**Protocol: the shear strain between [001] and [110] needed for a target maximum zone-centre phonon frequency without LO shift of AlNi (CsCl type)**

Aim: the shear strain between [001] and [110] that brings the maximum zone-centre phonon frequency without LO shift of AlNi (CsCl type) to 314.1 cm⁻¹, within 3.0 cm⁻¹. Method: HSE06 in the unnamed plane-wave code. The set of settings I can compute is fixed to 0, +2.25, +4.5 and +6.75 %, and no other setting can be checked.

I start at +4.5 %. The result is 322.7 cm⁻¹. Too high so far. Since a single point does not tell me the direction, I run at +2.25 % as well and obtain 306.9 cm⁻¹. I stop here with no setting inside the tolerance. The results for the adjacent settings +2.25 % and +4.5 % lie on either side of 314.1 cm⁻¹. Of these, +2.25 % comes closer, at 306.9 cm⁻¹. Interpolating linearly between them, I would expect the target at about +3.3 %.